The question here is at which pressure the minimum direct gap of GaP (zinc blende) comes within 0.010 eV of 1.807 eV. I answered it with PBEsol calculations in ABINIT. My runs can be set up at 0, 0.5, 1 and 2 GPa and nowhere else.

My first run was at 0 GPa, and the result is 1.784 eV. The first run was at an extreme setting and gave a value that was too low. Only settings on one side of it remain, so I continued with 1 GPa, which gives 1.878 eV. Since the target falls between the results at 0 GPa and 1 GPa, the next run was at 0.5 GPa, between the two. The result is 1.832 eV. The search ends here without a match. 0 GPa and 0.5 GPa are neighbours among the available settings, and 1.807 eV lies between their results. Neither result is within the tolerance. Of the two, 0 GPa comes closest with 1.784 eV. A linear interpolation places the target at about 0.24 GPa.